Among 13 crystals of two elements, we look for one with a longitudinal speed of sound of 5.621 km/s ± 0.200 km/s. Candidates are calculated one by one with PBE in CP2K 2026.2.

Table: mean nearest-neighbour distance for each candidate, from earlier calculations.

```
candidate,structure,mean nearest-neighbour distance (Å)
InSb,zinc blende,2.881
MgTe,zinc blende,2.841
NbC,zinc blende,2.094
SiGe,R-3m,2.394
TlCl,rock salt,3.272
PbTe,rock salt,3.284
LaSn3,Cu3Au type,3.438
Cd3Pd,Cu3Au type,3.017
TaNb3,Fm-3m,2.876
SnO2,rutile,2.108
NbP,I4_1md,2.550
YN,NiAs type,2.477
HfAl2,cubic Laves,2.789
```

Since earlier results for crystals of two elements mostly pair a larger mean nearest-neighbour distance with a lower longitudinal speed of sound, the search is guided by the mean nearest-neighbour distance.

The first candidate is InSb. Its longitudinal speed of sound comes out as 3.416 km/s.

The value falls short of the target, so the choice moves to a smaller mean nearest-neighbour distance. YN (2.477 Å) gives 6.801 km/s.

The last two results give a linear estimate of about 2.618 Å for the mean nearest-neighbour distance. Among the rest, NbP (2.550 Å) is nearest. It gives 7.197 km/s.

Against the rule of thumb, the result for NbP lies further from the target. Mean nearest-neighbour distance alone does not decide the outcome, and the search goes on. To lower the result, the next crystal has a larger mean nearest-neighbour distance: TaNb3, 2.876 Å, giving 4.667 km/s.

Linear estimate from the last two results: mean nearest-neighbour distance about 2.753 Å. The nearest remaining candidate, HfAl2 at 2.789 Å, gives 5.672 km/s.

This crystal meets the target 5.621 km/s, and the search ends.